The question was at which biaxial strain in the (10-10) plane the in-plane stress of ErGa2 (P6/mmm) reached -1.474 GPa, within 0.100 GPa. We answered it with PBEsol calculations in VASP. The answer had to come from runs at -1, -0.5, +0.5 and +1 %. Those were the only settings allowed.

We started at -0.5 %. The result was -0.620 GPa.

More stretching needs more tensile stress. The value so far was too high, so this fixed the side to search. We ran -1 % and obtained -1.474 GPa. That fell within the tolerance. No further run was needed.